Problem: which of 11 tantalum-doped crystals that contain nitrogen has a change in volume per atom of -1.29 %, within 0.07 %? The change in volume per atom is calculated with SevenNet-0 in SevenNet, one candidate at a time.

The following table lists the distance to the site's neighbours of each candidate, known from earlier calculations.

| candidate | crystal structure | defect | mean distance to neighbours (Å) |
|---|---|---|---|
| Zr3CN2 | P-3m1 | Ta-doped, cell of 24 atoms | 2.289 |
| Nb2CN | P-3m1 | Ta-doped, +2% biaxial strain in the (0001) plane, cell of 36 atoms | 2.212 |
| Nb2Cr2CN | P4mm | Ta-doped, cell of 24 atoms | 2.196 |
| Nb2MoN3 | P-6m2 | Ta-doped, cell of 24 atoms | 2.225 |
| V2CN | P4/mmm | Ta-doped, cell of 32 atoms | 2.131 |
| Nb5C2N3 | Cm | Ta-doped, cell of 30 atoms | 2.241 |
| ZrHf3N4 | Pm-3m | Ta-doped, cell of 32 atoms | 2.249 |
| Zr2TiN3 | P-3m1 | Ta-doped, cell of 24 atoms | 2.227 |
| Hf2CN | C2/m | Ta-doped, cell of 32 atoms | 2.268 |
| WN | wurtzite | Ta-doped, cell of 36 atoms | 2.063 |
| HfN | zinc blende | Ta-doped, cell of 32 atoms | 2.192 |

Among tantalum-doped crystals that contain nitrogen, a larger distance to the site's neighbours has mostly gone with a smaller change in volume per atom in earlier results. The search uses this as a guide.

Ta-doped Nb5C2N3 is calculated first and gives -0.10 %.

Too high, so a larger distance to the site's neighbours is chosen: Ta-doped Hf2CN, at 2.268 Å. Result: -0.68 %.

The value is above the target. The next candidate, Ta-doped Zr3CN2, has a larger distance to the site's neighbours of 2.289 Å and yields -1.30 %.

This crystal meets the target -1.29 % within the tolerance, so it is the one sought. The search ends after three runs.